At which biaxial strain in the (001) plane does the in-plane stress of InCuSe2 (I-42d) come to −0.288 GPa, within 0.060 GPa? The question is addressed by calculations with PBEsol, carried out in VASP. Calculations are available only at -1, -0.5, +0.5 and +1 %, so the question can be answered only for these settings.

The search begins at −1 %, where the result is −0.633 GPa. Given that more stretching needs more tensile stress, and that the present value is too low, the setting +0.5 % follows. Its result is 0.299 GPa.

A straight line through the last two runs reaches the target at about −0.44 %. The nearest available setting is −0.5 %, which gives −0.307 GPa. That value is acceptable, and the search is complete.